Screening crystals of three elements for a target maximum zone-centre phonon frequency without LO shift

This section searches 14 crystals of three elements for one with a maximum zone-centre phonon frequency without LO shift of 168.95 cm⁻¹, within 20.00 cm⁻¹, calculating one candidate at a time with PET-OMat-S in UPET. Earlier calculations give the following values of bulk modulus for the candidates.

| candidate | bulk modulus (GPa) |
|---|---|
| NiCuSn2 (P-6m2) | 90.20 |
| Ti3TaC2 (P6_3/mmc) | 170.22 |
| Al3InN4 (P-43m) | 172.47 |
| TiMoN (P3m1) | 223.60 |
| Hf5SnN6 (C2/m) | 211.75 |
| Al3Co4Si (R3) | 171.68 |
| Mn3ZnTe4 (P-3m1) | 39.03 |
| MgSnN2 (R-3m) | 148.98 |
| InNi2Cu (Amm2) | 141.00 |
| Fe3Pd2Pt (P4/mmm) | 154.40 |
| Sc2AlAg5 (R-3m) | 88.74 |
| Re3MoO12 (Cmmm) | 225.89 |
| GaW4S8 (F-43m) | 87.75 |
| WSnTe8 (P422) | 16.42 |

Earlier results for crystals of three elements show that those with a higher bulk modulus mostly also have a higher maximum zone-centre phonon frequency without LO shift. This guides the choice of candidates.

The search begins with TiMoN, which gives 576.69 cm⁻¹. Too high. Moving to a lower bulk modulus, the next choice is NiCuSn2 (90.20 GPa), which yields 240.58 cm⁻¹. According to a straight line through the last two results, the target corresponds to a bulk modulus near 61.77 GPa. Mn3ZnTe4, whose bulk modulus of 39.03 GPa is closest among those left, yields 151.53 cm⁻¹. The target of 168.95 cm⁻¹ is met within the tolerance by this crystal, and no further candidates are needed.